Sifting through crystals that contain tantalum for a given formation energy

There are 9 crystals that contain tantalum to choose from, and the target is a formation energy of −1.3437 eV/atom, within 0.0500 eV/atom. Each candidate gets its own r2SCAN calculation in the unnamed code. As a starting point, here is the mean nearest-neighbour distance of each candidate from earlier calculations.

```json
[
  {"candidate": "YTaO4", "structure": "Pmn2_1", "mean nearest-neighbour distance (Å)": 1.94},
  {"candidate": "TaNbSb2", "structure": "Imm2", "mean nearest-neighbour distance (Å)": 2.79},
  {"candidate": "TaVC2", "structure": "P4/mmm", "mean nearest-neighbour distance (Å)": 2.16},
  {"candidate": "ZrTiTa2Si4", "structure": "Pmm2", "mean nearest-neighbour distance (Å)": 2.60},
  {"candidate": "KNaTa2S6", "structure": "P4/mmm", "mean nearest-neighbour distance (Å)": 2.61},
  {"candidate": "TaAlCoIr", "structure": "P4mm", "mean nearest-neighbour distance (Å)": 2.55},
  {"candidate": "TaNbN2", "structure": "P-6m2", "mean nearest-neighbour distance (Å)": 2.21},
  {"candidate": "Ta3In", "structure": "P4/mmm", "mean nearest-neighbour distance (Å)": 2.87},
  {"candidate": "TaWGe4", "structure": "P4/mmm", "mean nearest-neighbour distance (Å)": 2.72}
]
```

Guided by earlier results for crystals that contain tantalum, the search relies on the finding that those with a larger mean nearest-neighbour distance mostly show a higher formation energy. The first candidate is TaWGe4, and its formation energy comes out as −0.0124 eV/atom. Above the target, then. Next in line is TaNbN2, chosen for its smaller mean nearest-neighbour distance of 2.21 Å, and it gives −1.3370 eV/atom. At −1.3370 eV/atom, TaNbN2 is close enough to −1.3437 eV/atom. It took two runs.